Lattice parameter c of LaSe (rock salt) as a function of share of La replaced by Y

The aim is the share of La replaced by Y giving LaSe (rock salt) a lattice parameter c of 5.75 Å, within 0.03 Å, found by PET-OMAD-S calculations in UPET. Results are available solely for 0, 33.3, 66.7 and 100 %.

Initially, at 0 %, the value is 6.02 Å. Since the result at the extreme setting was already too high, the search continues on the one remaining side with 66.7 %, which gives 5.82 Å. By a straight line through the two latest runs, the target lies at about 90 %, so 100 % is next, giving 5.69 Å. No available setting reaches the target of 5.75 Å. The neighbouring settings 66.7 % and 100 % give results on either side of it, but neither lies within the tolerance. The closest is 100 %, with 5.69 Å, and a straight line between the two results reaches the target at about 85 %.